The question is at which share of Ni replaced by Pd the formation energy of Ni3Sb4 (C2/m) reaches −0.214 eV/atom, within 0.010 eV/atom. I answered it with WC calculations in SIESTA 5.4.2. I can only run it at 0, 33.3, 66.7 and 100 %.

I started at 100 %. That gives −0.316 eV/atom. My first run sat at the very end of the available settings. Its value came out too low. So the search can only move in one direction. I ran 33.3 % next. The result is −0.141 eV/atom. The linear estimate from the last two runs is about 61 %. I used 66.7 %, the closest setting, and got −0.217 eV/atom. This one is within the tolerance. The search is finished.